Which of 10 crystals that contain calcium has a band gap of 2.891 eV, within 0.200 eV? We answer this by calculating the band gap of one candidate after another with TASK in GPAW. Prior to these calculations, the structures were relaxed with PBE.

The table below gives the known mean atomic mass for every candidate.

| candidate | structure | mean atomic mass (u) |
|---|---|---|
| CaHgSnSe3 | P-6 | 99.38 |
| CaTe2 | Pa-3 | 98.43 |
| CaMgAsI | Pmm2 | 66.55 |
| CaZrHfPbO6 | F-43m | 61.30 |
| SrCaSn2O6 | Fm-3m | 46.11 |
| CaF2 | fluorite | 26.02 |
| CaCdAsI | Pmm2 | 88.58 |
| BaCaTi2O6 | Imm2 | 36.91 |
| CaWO4 | I4_1/a | 47.99 |
| CaHgPbSe3 | P-6 | 114.13 |

Earlier results for crystals that contain calcium link a higher mean atomic mass to a smaller band gap in most cases, and the candidates are chosen accordingly.

For CaTe2, the first candidate, the band gap comes out as 2.459 eV. To raise the result, we select CaCdAsI, with a lower mean atomic mass of 88.58 u. Its value is 2.253 eV. Contrary to the rule of thumb, CaCdAsI moved the result away from the target. The mean atomic mass thus does not determine the outcome alone, and the search goes on. Since the result falls short of the target, the next candidate has a lower mean atomic mass. This is CaMgAsI (66.55 u), which gives 2.752 eV. This matches the target of 2.891 eV, so the search ends with this crystal.